My question here is simple: what pressure brings the mean nearest-neighbour distance of WSnO5 (I4mm) to 1.8664 Å, give or take 0.0030 Å? To find out, I ran SevenNet-0 calculations in SevenNet 0.13.0. Only the following settings could be computed: 0, 5, 10, 15 and 20 GPa.

I started at 10 GPa and got 1.8492 Å. So far the value was too low. It is well established that pressure usually brings the atoms closer together, so the next setting to try was 0 GPa, and it gave 1.8875 Å. Fitting a straight line to the last two runs points to about 5.5 GPa. The nearest setting, 5 GPa, gives 1.8665 Å. That is close enough to the target of 1.8664 Å, so the search ends after three runs.